I looked for the share of In replaced by Al at which the lattice parameter a of In4Sb2AsP (Pm) hits 7.1002 Å (tolerance 0.0200 Å), using PET-OMat-S+D3(BJ) in UPET. Runs are only available at 0, 37.5, 62.5, 87.5 and 100 %.

I started at 62.5 % and got 6.9921 Å. Too low, but one run can't show which way to move. A second run at 0 %: 7.2769 Å. The last two runs, joined by a straight line, put the target near 39 %. The closest available, 37.5 %, gives 7.1100 Å. That meets the target of 7.1002 Å within the tolerance, so no further runs are needed.

All runs, in the order they were made:

```json
[
  {"share replaced (%)": 62.5, "a (Å)": 6.9921},
  {"share replaced (%)": 0, "a (Å)": 7.2769},
  {"share replaced (%)": 37.5, "a (Å)": 7.1100}
]
```